Calculations (PBE, Quantum ESPRESSO 7.5) are used to find at which share of N replaced by P the lattice parameter a of GaN (zinc blende) equals 4.5278 Å, to within 0.0500 Å. Runs are possible only at the following settings: 0, 25, 50, 75 and 100 %.

The search begins at 100 %, which gives 5.5076 Å.

The first run was made at an end of the available range and gave a value that was too high, so only settings on one side remain. 75 % was run next and gave 5.2705 Å.

Further in the same direction, at 50 %, a value of 5.0361 Å is found.

Since the last step fell short, the setting is moved on to 25 %, which gives 4.7998 Å.

The last step went the right way but not far enough, so 0 % is tried next. It gives 4.5492 Å.

The value is within the tolerance, and the search was stopped here, after five runs.